**AlB3N4 (R3m): finding the pressure that gives the wanted lattice parameter c**

For AlB3N4 (R3m), which pressure gives a lattice parameter c of 26.69 Å? A result within 0.01 Å counts. We find out with PBE in VASP. Pick from 0, 1.5, 3 and 4.5 GPa. Those are the only settings we can run.

First run: at 0 GPa, we get 26.73 Å. With the value too high, we look to what we know: pressure usually shortens the lattice parameters. This points to 3 GPa, which gives 26.65 Å.

Using a straight line through the last two runs, we expect the target near 1.5 GPa. The closest setting is 1.5 GPa, and it gives 26.69 Å. The search ends here, after three runs, since this result meets the target within the tolerance.